This search looks for the biaxial strain in the (001) plane at which the mean nearest-neighbour distance of CoNi2PdSi4 (Pm) comes to 2.282 Å, to within 0.001 Å. PET-MAD-S 1.6 calculations, run in UPET. Only -3, -1.5, 0, +1.5 and +3 % are open for calculation.

The first calculation, at 0 %, returns 2.288 Å.

Current result: too high. Because stretching a crystal usually moves its atoms apart, -3 % is the setting to try next. The run gives 2.276 Å.

A straight line through the last two runs reaches the target near -1.5 %. Nearest available setting -1.5 % gives 2.282 Å.

The target is met within tolerance after three runs. No further runs.